The search here runs through 12 crystals that contain gallium, looking for an effective electron mass of 0.074 mₑ within 0.010 mₑ. Each candidate is calculated in turn with r2SCAN, using the unnamed plane-wave code. Before these calculations, the crystal structures had been relaxed with PBE. Previous calculations supply the minimum direct gap for all of the candidates, collected here.

| candidate | structure | minimum direct gap (eV) |
|---|---|---|
| ScGa5N6 | P3m1 | 2.27 |
| Ga2In3As2P3 | Cm | 0.60 |
| GaInO3 | Cm | 1.74 |
| Al3Ga2BN6 | Cm | 3.74 |
| Y2AlGa2InN6 | P1 | 2.60 |
| Zn4GaInO7 | P6_3/mmc | 1.41 |
| Al3GaInAs5 | R3m | 0.77 |
| Ga2CdSe4 | I-4 | 1.80 |
| Sc3Ga2N5 | C2/m | 1.95 |
| Al2Ga3SbAs4 | Imm2 | 0.80 |
| ScGa2N3 | P6_3mc | 2.47 |
| Al2Ga3InN6 | Cm | 2.08 |

Guided by earlier results for crystals that contain gallium, the search relies on the finding that those with a larger minimum direct gap mostly show a larger effective electron mass.

To begin, Y2AlGa2InN6 is calculated. Its effective electron mass is 0.360 mₑ. Since the value is above the target, Ga2In3As2P3 follows, its minimum direct gap of 0.60 eV being smaller. It returns 0.050 mₑ. Going by a straight line through the last two results, the target should sit at a minimum direct gap of about 0.75 eV. Next comes Al3GaInAs5 (0.77 eV), giving 0.080 mₑ. That matches the target of 0.074 mₑ, so this crystal is the one sought.